Goal: a mean nearest-neighbour distance of 2.0029 Å, within 0.0400 Å, among 12 crystals of three elements. Method PBEsol, program VASP 6.6.1, one crystal per run.

Mean atomic mass of each candidate, already known:

| candidate | structure | mean atomic mass (u) |
|---|---|---|
| AlAgS2 | I-42d | 49.7 |
| TaWGe4 | P4/mmm | 109.2 |
| Co2NiRu3 | Cmmm | 80.0 |
| Ba3SrTe4 | Pm-3m | 126.3 |
| NiCuRu2 | R-3m | 81.1 |
| MnCoSe | half-Heusler | 64.3 |
| Ta4CrC5 | R-3m | 83.6 |
| TaWC2 | Imm2 | 97.2 |
| AlInP2 | P4/mmm | 50.9 |
| LiCrO2 | C2/m | 22.7 |
| In2AgSn2 | I4mm | 115.0 |
| AlGa7As8 | P-4m2 | 69.7 |

Previous results for crystals of three elements: higher mean atomic mass, mostly larger mean nearest-neighbour distance. Used to order the candidates. Co2NiRu3 first. Result 2.5364 Å. Above target. The next candidate, AlAgS2, has a lower mean atomic mass of 49.7 u and returns 2.3239 Å. Too high, so the search moves to a lower mean atomic mass. LiCrO2, with 22.7 u, gives 2.0019 Å. This crystal fits. No further candidates checked.